Minimum optical phonon frequency search among crystals that contain copper

The minimum optical phonon frequency of 11 crystals that contain copper is calculated one by one with PBEsol (GPAW) until one reaches 93.04 cm⁻¹ within 3.00 cm⁻¹.

From earlier calculations, volume per atom is already available for each candidate:

```
candidate   structure  volume per atom (Å³)
CuHgTeS          P3m1                  24.6
NaCuS          P4/nmm                  16.4
Cs2CuBiF6       Fm-3m                  18.1
Mg2ScCuS4       I-42m                  21.5
Co2CuSn       Heusler                  12.6
CuW            P4/nmm                  13.9
GaCuHg2Te4        I-4                  30.4
AlInCu2O4       P-3m1                  11.8
CuAgSe           Cmcm                  19.2
Ga2Cu2Se3S         C2                  20.9
Al4CoNi2Cu       Pmmm                  11.9
```

For crystals that contain copper, earlier results give a trend: where the volume per atom is larger, the minimum optical phonon frequency is mostly lower. The choice of candidates follows this.

1. The first candidate, CuHgTeS, gives 35.19 cm⁻¹.
2. Below target, so smaller volume per atom next: NaCuS, volume per atom 16.4 Å³, gives 93.15 cm⁻¹.

This crystal fits. No further candidates checked.